**A crystal of the required maximum zone-centre phonon frequency without LO shift among crystals that contain carbon**

Using PET-OMAD-S in UPET, we calculated the maximum zone-centre phonon frequency without LO shift of one candidate at a time, looking among 13 crystals that contain carbon for a value of 597.7 cm⁻¹ within 10.0 cm⁻¹. The table below lists the mean nearest-neighbour distance of each candidate, taken from earlier calculations.

| candidate | structure | mean nearest-neighbour distance (Å) |
|---|---|---|
| Zr2TaC2N | P3m1 | 2.2448 |
| TaNb5C6 | P-6m2 | 2.2530 |
| HfWCN | P3m1 | 2.2050 |
| SiGe3C2 | P6_3/mmc | 2.2339 |
| MgCN2 | R-3m | 1.4708 |
| Si3C5 | P-43m | 1.7326 |
| NbSi3Ge2C2 | Cmm2 | 2.0440 |
| ZrSi5C6 | P3m1 | 1.9103 |
| HfNbC | R3m | 2.2018 |
| HfSi2SnC2 | Imm2 | 2.1075 |
| Ta2WSi3C6 | P3m1 | 1.9542 |
| HfTa2CN2 | P3m1 | 2.1994 |
| Zr2Hf2CN3 | Imm2 | 2.2529 |

The choice was guided by earlier results for crystals that contain carbon: among them, a larger mean nearest-neighbour distance mostly came with a lower maximum zone-centre phonon frequency without LO shift.

For the first candidate, NbSi3Ge2C2, the calculation gave 754.4 cm⁻¹. The last value exceeded the target, so HfTa2CN2, with its larger mean nearest-neighbour distance of 2.1994 Å, was calculated next, giving 664.0 cm⁻¹. Being too high, the result led to the choice of SiGe3C2, a crystal with a larger mean nearest-neighbour distance of 2.2339 Å, which yielded 363.8 cm⁻¹. The last value fell short of the target, so HfNbC, with its smaller mean nearest-neighbour distance of 2.2018 Å, was calculated next, giving 597.7 cm⁻¹. At 597.7 cm⁻¹, the result for HfNbC met the target, and four runs had been needed in all.